### Finding the biaxial strain in the (0001) plane that gives SiO2 (P3_221) the wanted minimum direct gap

The task is to find out at which biaxial strain in the (0001) plane the minimum direct gap of SiO2 (P3_221) equals 6.776 eV, within 0.010 eV, using calculations with r2SCAN+D4 in VASP 6.6.1. The crystal structures themselves come from an earlier relaxation with r2SCAN, a separate method. We can only run the calculations at the following settings: -2, -1, 0, +1 and +2 %. Values in between are not available.

For a start, we try 0 %, which gives 6.888 eV. The result is too high, but a single run does not show which way to move. A second run at -2 % gives 6.987 eV. The linear estimate from the last two runs is about +2.3 %. The closest setting we can use is +2 %, which gives 6.783 eV. This falls within the tolerance, so the search is finished.